Question: which of 9 germanium-doped crystals that contain aluminium reaches a substitution energy of 0.67 eV, within 0.07 eV? I answer it one calculation at a time, with PBE in VASP 6.6.1.

Each candidate's change in volume per atom, taken from earlier calculations, is shown below.

| candidate | crystal structure | defect | change in volume (%) |
|---|---|---|---|
| AlInAs2 | R3m | Ge-doped, −1.2% biaxial strain in the (0001) plane, cell of 28 atoms | 0.20 |
| AlGa2N3 | R3 | Ge-doped, cell of 48 atoms | 0.86 |
| CrAl10W | P312 | Ge-doped, cell of 36 atoms | 0.25 |
| AlSb | zinc blende | Ge-doped, cell of 32 atoms | -1.37 |
| AlCuPt2 | P4/mmm | Ge-doped, cell of 32 atoms | 0.43 |
| Al2GaN3 | Cm | Ge-doped, cell of 24 atoms | 2.42 |
| Al3Ag | C2/m | Ge-doped, cell of 36 atoms | 0.23 |
| Ta3Al5 | P4/mmm | Ge-doped, cell of 32 atoms | -0.01 |
| Al2AsP | P3m1 | Ge-doped, cell of 36 atoms | 0.41 |

My choice follows earlier results for germanium-doped crystals that contain aluminium, in which the substitution energy is mostly higher where the change in volume per atom is larger.

The first calculation, for Ge-doped AlInAs2, gives 0.90 eV. That is above the target. Next is Ge-doped Ta3Al5, with a smaller change in volume per atom of -0.01 %. Result: 0.72 eV. This is the crystal I was looking for.